# TiCoSb (half-Heusler): the biaxial strain in the (001) plane required for a given volume per atom

For TiCoSb (half-Heusler), the biaxial strain in the (001) plane was sought at which the volume per atom equals 16.447 Å³, within 0.030 Å³. The answer was obtained from LDA calculations in SIESTA. The answer has to be looked for among 0, +0.8, +1.6 and +2.4 %, since runs are possible at these settings only.

First, a run at 0 % was made, giving 16.116 Å³. The run so far gave a value that is too low, and stretching a crystal usually gives it more volume. This points towards +1.6 %, which was run next and gave 16.464 Å³. This lies within the tolerance, and the search was stopped after two runs.